Problem: which of the 8 crystals that contain oxygen has a band gap of 1.871 eV, to within 0.070 eV? The band gap is calculated with PBE in ABINIT, one candidate at a time.

From earlier calculations, the mean nearest-neighbour distances of the candidates are as follows.

```json
[
  {"candidate": "TlIO4", "structure": "F-43m", "mean nearest-neighbour distance (Å)": 2.09},
  {"candidate": "AlBi3O6", "structure": "R3", "mean nearest-neighbour distance (Å)": 2.08},
  {"candidate": "Li5TaO5", "structure": "C2/m", "mean nearest-neighbour distance (Å)": 1.97},
  {"candidate": "LaAlO3", "structure": "P3m1", "mean nearest-neighbour distance (Å)": 2.04},
  {"candidate": "Cs2Ga2SO3", "structure": "R-3m", "mean nearest-neighbour distance (Å)": 2.33},
  {"candidate": "BPO4", "structure": "I-4", "mean nearest-neighbour distance (Å)": 1.48},
  {"candidate": "Sr2HfTiO6", "structure": "Fm-3m", "mean nearest-neighbour distance (Å)": 2.15},
  {"candidate": "CaTi2PbO6", "structure": "P4mm", "mean nearest-neighbour distance (Å)": 1.98}
]
```

We are guided by earlier results for crystals that contain oxygen: where the mean nearest-neighbour distance is larger, the band gap is mostly smaller. Starting with Li5TaO5, the calculated band gap is 3.796 eV. The result is too high, so a crystal with a larger mean nearest-neighbour distance comes next: Sr2HfTiO6, with a mean nearest-neighbour distance of 2.15 Å. It gives 2.555 eV. Linearly, the target corresponds to a mean nearest-neighbour distance of about 2.25 Å. Among the remaining crystals, Cs2Ga2SO3, with 2.33 Å, is nearest. It gives 1.885 eV. The result agrees with the target of 1.871 eV within the tolerance, so this is the crystal sought.